Calculations with WC in Elk 10.4.9 are performed on one candidate at a time to find which of 11 crystals of three elements has an effective electron mass of 0.492 mₑ, within 0.020 mₑ. Prior to these calculations, the structures were relaxed with PBEsol.

The following table lists the candidates together with their minimum direct gap, taken from earlier calculations.

```
candidate     structure  minimum direct gap (eV)
YGaN2              R-3m                    1.912
Al3AsP2            P3m1                    2.360
KZnP              P-6m2                    0.927
BaSrF4           P4/nmm                    6.942
BaLiSb            P-6m2                    0.587
ZnSiN2             R-3m                    2.793
HfNiGe     half-Heusler                    1.214
HfSiC2           P6_3mc                    0.989
Cs2TiCl6          Fm-3m                    2.260
CaMg2Bi2          P-3m1                    0.521
KZnSb             P-6m2                    0.582
```

Earlier results indicate that, within crystals of three elements, the effective electron mass mostly rises with the minimum direct gap: those with a larger minimum direct gap have a larger effective electron mass. The search was directed on this basis.

The first candidate is HfNiGe, for which an effective electron mass of 0.616 mₑ is obtained. To lower the result, a crystal with a smaller minimum direct gap is selected: KZnP (0.927 eV). Its calculation yields 0.135 mₑ. To raise the result, a crystal with a larger minimum direct gap is selected: HfSiC2 (0.989 eV). Its calculation yields 0.481 mₑ. The target of 0.492 mₑ is reached within the tolerance, and the search was completed after three runs with this crystal.